Target Debye temperature within crystals that contain aluminium

Goal: find which of 13 crystals that contain aluminium has a Debye temperature of 666.8 K, within 10.0 K. The Debye temperature is calculated for one candidate at a time with SevenNet-0 in SevenNet 0.13.0. Candidates with their known mean atomic mass:

| candidate | structure | mean atomic mass (u) |
|---|---|---|
| Al3Co2Ag | Cm | 51.11 |
| YAl4N5 | R-3m | 26.69 |
| AlIn3BP5 | Cm | 53.71 |
| AlAuS2 | P6_3/mmc | 72.02 |
| AlB2BiO6 | C2 | 35.36 |
| AlCuIr | P3m1 | 94.25 |
| AlInCu | half-Heusler | 68.45 |
| AlB4As4N | R3m | 38.39 |
| HfAlC2 | R-3m | 57.37 |
| Al2In2BP5 | Cm | 44.93 |
| AlGa2F9 | P-3m1 | 28.12 |
| Al2CuAg | Cm | 56.34 |
| Al2CoRu | P4/mmm | 53.49 |

Guide for the choice: in earlier results for crystals that contain aluminium, mean atomic mass and Debye temperature mostly move in opposite directions, a higher mean atomic mass with a lower Debye temperature.

AlB4As4N is calculated first and gives 488.4 K.

That is below the target, so the next candidate should have a lower mean atomic mass: AlGa2F9, whose mean atomic mass is 28.12 u. It gives 570.4 K.

To raise the result, the next crystal has a lower mean atomic mass: YAl4N5, at 26.69 u. Its calculation gives 660.0 K.

This is the crystal sought, and the search ends.